Here we look for a strain along [001] under uniaxial stress that brings the transverse strain of LaN (rock salt) to -0.7 %. The tolerance is 0.1 %. The runs use MACE-MPA-0 in MACE 0.3.16. Keep the available settings in mind. They are -2.4, -1.2, +1.2 and +2.4 %, and nothing in between.

At -2.4 %, the first run gives 0.8 %. The last value was too high. Since a crystal that is stretched in one direction usually shrinks across it, the right move is toward +1.2 %. The result there is -0.4 %.

Draw a straight line through the last two results. It hits the target near +2.1 %. We run at +2.4 %, the closest setting we have, and get -0.7 %. The search ends here, after three runs, since this result meets the target within the tolerance.